Here the biaxial strain in the (001) plane is varied until the calculated volume per atom of NiCu (Pmmn) lies within 0.010 Å³ of 10.960 Å³. All runs use PBEsol in GPAW 26.7.0. Calculations are limited to a fixed set of settings, namely -0.75, 0, +0.75 and +1.5 %.

The first run, at 0 %, gives 10.881 Å³. It is known that stretching a crystal usually gives it more volume. With the value so far too low, the workflow continues on the side this indicates and calculates +0.75 %, which yields 10.966 Å³. This result lies within the tolerance around the target of 10.960 Å³, so the search stops here after two runs. If the results are interpolated, exactly 10.960 Å³ corresponds to a setting of about +0.697 %.